Using MACE-MPA-0 in MACE, candidates from 15 crystals of space group P-3m1 are calculated one after the other until one has a volume per atom within 0.5 Å³ of 10.7 Å³. For guidance, the table gives the known mean atomic mass of every candidate.

| candidate | mean atomic mass (u) |
|---|---|
| Au3PdSn4 | 146.5 |
| Cr2PdRuP4 | 54.4 |
| In3Ni2 | 92.4 |
| K3IBr2 | 67.3 |
| LiCuSn2 | 77.0 |
| MnAlIn2O6 | 40.8 |
| NbV2B3 | 37.9 |
| CrW2 | 139.9 |
| Si2Ge | 42.9 |
| HfV2O6 | 41.8 |
| Ba2SrNb3O9 | 52.3 |
| NaLiSn4O6 | 50.1 |
| YScAl2O6 | 28.4 |
| HfTa2C3 | 96.1 |
| ZrNb2N3 | 53.2 |

Among crystals of space group P-3m1, a higher mean atomic mass has mostly gone with a larger volume per atom in earlier results, so the choice is made with that in mind.

1. Starting with Ba2SrNb3O9, the result is 14.1 Å³.
2. Too high. Next is NbV2B3, which has a lower mean atomic mass (37.9 u), giving 10.7 Å³.

This is the crystal we were looking for, so the search stops here.